The task: among 14 crystals that contain molybdenum, find one with a density of states near the Fermi level of 0.47 states/eV per atom, within 0.03 states/eV per atom. Each candidate takes an HSE06 calculation in the unnamed plane-wave code, run one after another. The structures used here come from an earlier relaxation with r2SCAN, a different method.

Here are the candidates with their known mean atomic mass:

```
candidate  structure  mean atomic mass (u)
TiTa2Mo3      P4/mmm                 116.3
ZrTaMoSi6         P2                  59.6
RhIrWMo         Pmmm                 143.7
Ni5RhMo2        Amm2                  73.5
MoSi2C3         P3m1                  31.4
AlCuMo          Imma                  62.2
Mo2N           P-31m                  68.6
Ta5CoMo4      P4/mmm                 134.7
Ta2NbMo3      P4/mmm                 123.8
Mo2P3          P-6m2                  57.0
IrRuWMo         Pmmm                 143.3
NbIr2Mo5       P-4m2                 119.6
Ti3Mo5         Im-3m                  77.9
WMo2          P4/mmm                 125.2
```

Earlier results show a rule for crystals that contain molybdenum: if the mean atomic mass is higher, the density of states near the Fermi level is mostly higher too. The choice follows this rule. The first candidate is MoSi2C3, with a density of states near the Fermi level of 0.17 states/eV per atom. That is too low, so the next crystal should have a higher mean atomic mass: Mo2N, with 68.6 u. It gives 0.47 states/eV per atom. This crystal meets the target within the tolerance, and the search ends after two runs.